The aim was to find the pressure at which the mean nearest-neighbour distance of Na2S (antifluorite) reached 2.79 Å, within 0.01 Å. Calculations with PBEsol in VASP 6.6.1 were used. Runs were possible only at 0, 2, 4 and 8 GPa.

A first calculation at 4 GPa returned 2.71 Å. The value so far was too low. Since pressure usually brings the atoms closer together, the next run used 2 GPa, which gave 2.76 Å. A linear estimate from the last two runs put the target near 0.8 GPa. The run at 0 GPa, the closest setting available, gave 2.81 Å. The target, 2.79 Å, was bracketed by 0 GPa and 2 GPa but not reached within the tolerance by either. Of the two, 0 GPa was closer and gave 2.81 Å. On a straight line between the results, the target fell at about 0.8 GPa.